**Finding a crystal with a given band gap among crystals of space group Immm that contain oxygen**

To find which of 8 crystals of space group Immm that contain oxygen reaches a band gap of 1.842 eV within 0.070 eV, candidates are calculated in turn with PBE in FLEUR. The calculations start from structures that had previously been relaxed with LDA.

The mean atomic mass of each candidate is known beforehand and appears in the table below.

```
candidate  mean atomic mass (u)
Zr2TiO6                    36.3
Mg4CdO5                    29.0
SiGeSn2O8                  38.8
Zr2GeSnO8                  41.8
TiGeO4                     30.7
CaMg4O5                    21.7
Mg4HgO5                    37.8
Mg4ZnO5                    24.3
```

Previous work on crystals of space group Immm that contain oxygen indicates that a higher mean atomic mass usually accompanies a smaller band gap. This relation helps decide which candidate to try next.

For Mg4HgO5, the first candidate, the result is 0.943 eV.

To raise the value toward the target, we move to a lower mean atomic mass with TiGeO4, whose mean atomic mass is 30.7 u. Its result is 3.167 eV.

A straight line through the last two results puts the target at a mean atomic mass of about 34.9 u. Of the crystals left, Zr2TiO6 comes nearest (36.3 u), and it gives 1.873 eV.

That value is close enough to the target of 1.842 eV, so this crystal is the one sought.